## Finding the share of N replaced by P that gives BN (wurtzite) its desired longitudinal speed of sound

At which share of N replaced by P does the longitudinal speed of sound of BN (wurtzite) reach 13.7 km/s, within 0.2 km/s? Calculations with PBEsol in VASP 6.6.1 are used to answer this question. Within this study, a crystal can be computed at 0, 25, 50, 75 and 100 % only.

Starting at 100 % gives a value of 11.4 km/s. With the extreme setting of the first run giving too low a result, every remaining candidate lay on a single side of it. Of these, 50 % was tried next, and the calculation returned 12.4 km/s.

Since the value is approaching the target but has not reached it, the following run is at 25 %. It returns 13.7 km/s. With this result inside the tolerance, the search is complete after three runs.